At which pressure does the maximum atomic spin moment of Cr4AlCuS8 (F-43m) reach 2.880 μB, within 0.006 μB? Calculations with PBE in VASP answer this. Each candidate setting must come from this list: 0, 3, 6, 9 and 12 GPa.

A first calculation at 0 GPa yields 2.898 μB. No setting lies past the first one, and that first run gives a value that is too high. The search therefore turns to the remaining side and tries 3 GPa, which produces 2.868 μB. The target of 2.880 μB falls in the gap between neighbouring settings 0 GPa and 3 GPa, and both results miss it by more than the tolerance. The search therefore settles on the nearer one, 3 GPa, with 2.868 μB, and notes that a straight line between the two results meets the target at about 1.8 GPa.